The question is at which pressure the mean nearest-neighbour distance of HfZn2SnO6 (R3) reaches 1.9829 Å, within 0.0020 Å. Calculations with PBEsol in CP2K answer it. Calculations are available only at 0, 4, 8 and 16 GPa, so the answer must be chosen from these settings.

Starting at 0 GPa gives 1.9998 Å. Because pressure usually brings the atoms closer together, a value that is too high calls for a move to 8 GPa. That setting gives 1.9824 Å. This agrees with the target of 1.9829 Å within the tolerance, so the search ends after two runs. Interpolation between the runs puts the exact value of 1.9829 Å at about 7.77 GPa.